The task is to determine at which biaxial strain in the (001) plane the mean nearest-neighbour distance of Al5SbAs4 (I-4m2) comes to 2.481 Å within 0.001 Å. Each run is a PBEsol calculation in VASP 6.6.1. We are restricted to the settings -1, -0.5, 0, +0.5 and +1 %, and no other runs can be performed.

Starting at 0 %, we find 2.489 Å. So far the value is too high. Since stretching a crystal usually moves its atoms apart, the next setting should lie on the side that corrects this, and we therefore try −0.5 %, which gives 2.485 Å. A straight line through the last two runs reaches the target at about −1.00 %. The nearest available setting is −1 %, and it gives 2.481 Å. Since this is close enough to the target of 2.481 Å, no further runs are needed.